# Reaching a target volume per atom in Mg2AlCuSe4 (I-42m) by adjusting the biaxial strain in the (100) plane

We seek the biaxial strain in the (100) plane at which Mg2AlCuSe4 (I-42m) has a volume per atom of 24.07 Å³, to within 0.05 Å³. The answer comes from r2SCAN+D4+SOC calculations run in the unnamed plane-wave code. The accessible settings are limited to -3, -1.5, 0, +1.5 and +3 %.

The first setting tried is 0 %. It gives 23.63 Å³. So far the value is too low. The relevant fact is that stretching a crystal usually gives it more volume. Accordingly, +3 % is tried next. Its result is 24.04 Å³. This lies within the tolerance of the target, and the search ends.